Which of 13 crystals with the cubic perovskite structure has a mean nearest-neighbour distance of 2.112 Å, within 0.020 Å? We calculate the mean nearest-neighbour distance with MACE-MPA-0 in MACE 0.3.16, one candidate at a time.

Each candidate comes with a known mean atomic mass, listed here:

```
candidate,mean atomic mass (u)
CaHfO3,53.31
LuGaO3,58.54
KZnF3,32.29
KNbO3,36.00
NdGaO3,52.39
PrGaO3,51.73
SrHfS3,72.46
CaPbO3,59.05
ScPbO3,60.03
KPbBr3,97.20
CaVO3,27.80
PbZrO3,69.28
NaNbO3,32.78
```

To choose, we use what earlier results show for crystals with the cubic perovskite structure. Those with a higher mean atomic mass mostly have a larger mean nearest-neighbour distance as well. We begin with ScPbO3 and get 2.239 Å. This is too high, so we go to a crystal with a lower mean atomic mass. That is NdGaO3, with 52.39 u. Its result is 2.102 Å. It meets the target within the tolerance. We have found our crystal.